I want to find the pressure at which the band gap of ZrAl2PbO6 (P4/mmm) reaches 1.80 eV, within 0.01 eV, using PBE calculations in VASP. My runs have to be done at one of 0, 4, 8, 12 and 16 GPa.

First setting tried: 8 GPa. Result: 1.82 eV. That is too high, and one run does not tell me which way to go, so I made a second run at 16 GPa. It gives 1.76 eV. Drawing a straight line through the last two points puts the target near 10.7 GPa. At 12 GPa, the nearest available, the result is 1.79 eV. Good enough: the result is within tolerance, and I made three runs in total.